Control of the band gap of CaPb3I8 (single layer) by the biaxial strain in its plane

For CaPb3I8 (single layer), the biaxial strain in its plane is sought at which the band gap comes to 2.74 eV within 0.01 eV. The runs use PBE+D3(BJ) in VASP. All structures come from an earlier relaxation with PBE. Calculations are available only at the following settings: 0, +0.75, +1.5 and +3 %.

The first run, at +0.75 %, gives 2.71 eV. The result lies below the target, and one run cannot show which way to move. The run at +3 % gives 2.64 eV. Drawing a straight line through the last two results puts the target near −0.21 %. At 0 %, the nearest setting, the value is 2.74 eV. This is within the tolerance, which ends the search after three runs.

The complete sequence of runs is summarised below.

| strain (%) | band gap (eV) |
|---|---|
| 0.75 | 2.71 |
| 3 | 2.64 |
| 0 | 2.74 |